Selection by formation energy among crystals that contain niobium

Among 11 crystals that contain niobium, a crystal with a formation energy of −0.412 eV/atom is sought, within a tolerance of 0.040 eV/atom. Each candidate is calculated in turn, with PET-OMat-S in UPET. The table below lists the mean nearest-neighbour distance of the candidates, taken from previous calculations.

```json
[
  {"candidate": "Ta5NbN6 (Imm2)", "mean nearest-neighbour distance (Å)": 2.10},
  {"candidate": "ZrTiNb2B8 (Cmmm)", "mean nearest-neighbour distance (Å)": 2.00},
  {"candidate": "TiNb2C3 (Immm)", "mean nearest-neighbour distance (Å)": 2.21},
  {"candidate": "Zr2HfNbSi4 (Pmm2)", "mean nearest-neighbour distance (Å)": 2.69},
  {"candidate": "NbSi2 (P6_222)", "mean nearest-neighbour distance (Å)": 2.59},
  {"candidate": "NbSbTe8 (P422)", "mean nearest-neighbour distance (Å)": 2.94},
  {"candidate": "HfNbRu4Si4 (P4/mmm)", "mean nearest-neighbour distance (Å)": 2.48},
  {"candidate": "Nb3Au (Pm-3n)", "mean nearest-neighbour distance (Å)": 2.70},
  {"candidate": "NbMoN2 (P6_3/mmc)", "mean nearest-neighbour distance (Å)": 2.21},
  {"candidate": "Zr2TaNbN4 (P-6m2)", "mean nearest-neighbour distance (Å)": 2.24},
  {"candidate": "TaNb2P3 (P2/m)", "mean nearest-neighbour distance (Å)": 2.50}
]
```

Among crystals that contain niobium, a larger mean nearest-neighbour distance has in earlier results mostly gone with a higher formation energy, and the selection is made accordingly.

The search began with Ta5NbN6. Its formation energy came out as −1.183 eV/atom. As the value is too low, the search moved to a larger mean nearest-neighbour distance, choosing Nb3Au (2.70 Å). The calculation gave −0.099 eV/atom. Drawing a straight line through the previous two results pointed to a mean nearest-neighbour distance of about 2.53 Å. Among those left, TaNb2P3 (2.50 Å) was closest. Its result was −0.549 eV/atom. The straight line through the two latest results met the target at a mean nearest-neighbour distance of about 2.56 Å, and NbSi2, at 2.59 Å, was the nearest candidate left. It gave −0.538 eV/atom. The result falls short of the target. The next candidate is therefore Zr2HfNbSi4, whose mean nearest-neighbour distance is larger at 2.69 Å. Its result was −0.477 eV/atom. After five runs, no crystal meeting the condition has been found. The results and the search rule together place the mean nearest-neighbour distance of the wanted crystal between 2.69 Å and 2.70 Å, a range that no remaining candidate occupies. Nearest to the target of −0.412 eV/atom was Zr2HfNbSi4, with −0.477 eV/atom.